Target: a lattice parameter b of 5.204 Å for MnHO2 (P2_1/c), within 0.010 Å. The pressure is varied in r2SCAN runs with GPAW 26.7.0. Runs are possible only at 0, 4, 8 and 16 GPa.

The first run, at 0 GPa, gives 5.287 Å.

Pressure usually shortens the lattice parameters. With the current value too high, the next setting is 4 GPa, which yields 5.208 Å.

That is close enough to the target of 5.204 Å, and the search stops after two runs.